Tuning the volume per atom of Zr4GeSb7 (Pm) by biaxial strain in the (001) plane

Aim: the biaxial strain in the (001) plane that brings the volume per atom of Zr4GeSb7 (Pm) to 23.046 Å³, within 0.050 Å³. Method: PBEsol in VASP. The set of settings I can compute is fixed to -1.6, -0.8, 0, +0.8 and +1.6 %, and no other setting can be checked.

My first calculation is at 0 %, with a result of 22.752 Å³. The result so far is too low. Since stretching a crystal usually gives it more volume, I move to +1.6 %, which gives 23.280 Å³. From a straight line through the last two results, I expect the target near +0.89 %. At +0.8 %, the nearest setting I can use, the result is 23.014 Å³. That meets the target of 23.046 Å³ within the tolerance, and the search ends after three runs.